## Search for the biaxial strain in the (001) plane that yields a target volume per atom in FeNi (P4/mmm)

The biaxial strain in the (001) plane required for the volume per atom of FeNi (P4/mmm) to reach 10.74 Å³, within a tolerance of 0.02 Å³, is located by a series of PBEsol runs in GPAW 26.7.0. No settings other than -1, 0, +1 and +2 % were available for the calculations.

The first run, at +2 %, gives 11.07 Å³. 0 % was tried next, because the value so far was too high and stretching a crystal usually gives it more volume. It gave 10.86 Å³. A straight line through the last two runs reaches the target at about -1.1 %. The nearest available setting, -1 %, gives 10.75 Å³. With this value, the target of 10.74 Å³ is reached within the tolerance after three runs, and the search was stopped.

All runs described above are listed in the table below in the order in which they were performed.

```
strain (%)  volume per atom (Å³)
2                          11.07
0                          10.86
-1                         10.75
```